Our goal was a lattice parameter c of 10.733 Å, within 0.005 Å, for ZnCu2GeS4 (I-42m). The question was which share of S replaced by Cl gave this, and we found out by calculation with HSE06 in the unnamed plane-wave code. We restricted ourselves to 0, 3.12, 5 and 12.5 %, because no calculations could be carried out at any other setting.

We began with a run at 5 %, which gave 10.778 Å.

That was too high. To learn which way the value changed, we ran a second calculation at 3.12 %, which gave 10.760 Å.

We drew a straight line through the last two results. It crossed the target at about 0.3 %, so we ran the nearest available setting, 0 %, and got 10.733 Å.

That result fell within the tolerance of the target, and we ended the search after three runs.